Target: an in-plane stress of 2.666 GPa for TaNb3O8 (C222), with a tolerance of 0.500 GPa. The setting to vary is the biaxial strain in the (100) plane, and the calculations use PBEsol in VASP. The settings available for the runs are -2, -1, +1 and +2 %, and no others.

At +2 %, the first result is 4.862 GPa. So far the result is too high. We know that more stretching needs more tensile stress, so the next run uses +1 %. It gives 2.505 GPa.

This is within the tolerance, so the search ends here. Interpolated between the results, the setting for exactly 2.666 GPa is about +1.07 %.